Using PBEsol in VASP, we search for the pressure at which the lattice parameter a of SnTe (CsCl type) equals 3.78 Å within 0.01 Å. The available settings are limited to 0, 2, 4 and 8 GPa.

The first run, at 2 GPa, gives 3.76 Å. The value so far is too low. Since pressure usually shortens the lattice parameters, the next run used 0 GPa, which gave 3.81 Å. No setting meets the target. 0 GPa and 2 GPa are neighbours and bracket 3.78 Å, yet both miss the tolerance. Closest: 2 GPa, at 3.76 Å. Linear interpolation places the target near 1.2 GPa.